**Which of the crystals of space group R3m has the density we want?**

In this exercise I search 9 crystals of space group R3m for a density of 6.9 g/cm³, within 0.1 g/cm³, calculating one candidate at a time with rev-vdW-DF2 in VASP 6.6.1.

Below is the mean atomic mass of all candidates, known before the search.

```json
[
  {"candidate": "Sn3C2", "mean atomic mass (u)": 76.0},
  {"candidate": "Ga2AsBr", "mean atomic mass (u)": 73.6},
  {"candidate": "SiSn2Pb", "mean atomic mass (u)": 118.2},
  {"candidate": "ZrSiSnC", "mean atomic mass (u)": 62.5},
  {"candidate": "Sn2Bi2Te5", "mean atomic mass (u)": 143.7},
  {"candidate": "GaGe2SbTe5", "mean atomic mass (u)": 108.3},
  {"candidate": "InGeSbTe4", "mean atomic mass (u)": 117.1},
  {"candidate": "ZnSnSeS", "mean atomic mass (u)": 73.8},
  {"candidate": "TiMoS4", "mean atomic mass (u)": 45.3}
]
```

For crystals of space group R3m, a higher mean atomic mass has mostly gone with a higher density in earlier results, and this guides my choice.

The first candidate is Sn3C2, and its density comes out as 6.4 g/cm³. I need a higher value, so I go to a crystal with a higher mean atomic mass. For GaGe2SbTe5, with 108.3 u, I get 6.2 g/cm³. The result for GaGe2SbTe5 moved away from the target, against the rule of thumb, so mean atomic mass is not all that counts. I continue the search. Since the value is too low, I move to SiSn2Pb, whose mean atomic mass is higher at 118.2 u. The result is 5.9 g/cm³. Against the rule of thumb, SiSn2Pb takes me further from the target. The mean atomic mass alone does not decide the result, and I go on. I need a higher value, so I go to a crystal with a higher mean atomic mass. For Sn2Bi2Te5, with 143.7 u, I get 6.9 g/cm³. So this crystal is the one I wanted, and I stop here.